### The minimum direct gap of crystals that contain niobium: a search for a set value

Here we have 10 crystals that contain niobium. We want one whose minimum direct gap is 2.700 eV, give or take 0.080 eV. The runs use PBE in GPAW, one candidate at a time. Before these calculations, all structures had been relaxed with LDA. For each candidate we already know the mean atomic mass:

```
candidate  structure  mean atomic mass (u)
Li2NbBiO6        R-3                  41.2
NbAlPb2O6     P4/mmm                  63.0
ScNbO4         P-4m2                  33.6
K2TaNbO6         R3m                  44.8
Na2TaNbO6     P4/mmm                  41.6
Cs2TaNbO6     P4/mmm                  63.6
Li2NbSbO6         R3                  32.5
Na2TaNbO6         R3                  41.6
Li2NbBiO6         R3                  41.2
TaNbN2          Imm2                  75.5
```

The mean atomic mass helps us here. In earlier results for crystals that contain niobium, crystals with a higher mean atomic mass mostly had a smaller minimum direct gap.

1. We start with Li2NbBiO6 (R-3). The result is 1.972 eV.
2. The result is too low. A crystal with a lower mean atomic mass should help. We choose Li2NbSbO6, at 32.5 u, and get 3.214 eV.
3. Linear estimate puts the mean atomic mass at about 36.1 u, so ScNbO4 (33.6 u) is next. It gives 2.266 eV.

After three runs, the search stops. The results and the search rule point to a mean atomic mass between 32.5 u and 33.6 u. None of the remaining candidates lies there. The nearest value came from ScNbO4: 2.266 eV.